Locating a crystal with a specified minimum direct gap among crystals that contain sodium

The question was which of 13 crystals that contain sodium had a minimum direct gap of 0.559 eV, within 0.100 eV. The minimum direct gap was calculated for one candidate at a time with PBE in VASP.

The formation energy of each candidate was already known from earlier calculations and is listed below.

| candidate | structure | formation energy (eV/atom) |
|---|---|---|
| NaLiNb2Se6 | R3 | -0.73 |
| Na3AsSe4 | P-42_1c | -0.70 |
| Na2YTe2F | Cmmm | -1.67 |
| RbNaTa2O6 | P4/mmm | -2.61 |
| NaZnP2HO7 | P-1 | -1.98 |
| Ba2NaTa3O10 | P4/mmm | -2.83 |
| NaYO2 | R-3m | -2.82 |
| NaNO3 | R-3c | -0.96 |
| Na3CuBr4 | P-43m | -1.26 |
| Na3PSe3 | P2_13 | -0.79 |
| Na3VH6O7 | R3 | -1.58 |
| NaLaO2 | I4_1/amd | -2.71 |
| NaLiSi2 | Imm2 | 0.26 |

Earlier results for crystals that contain sodium showed that those with a higher formation energy mostly had a smaller minimum direct gap, and this guided the choice of candidates.

1. First, Na3CuBr4 was calculated, with a result of 1.731 eV.
2. The result was too high. A candidate with a higher formation energy was therefore chosen, Na3AsSe4 at -0.70 eV/atom, and it gave 0.540 eV.

This was the crystal that had been sought, and the search ended there.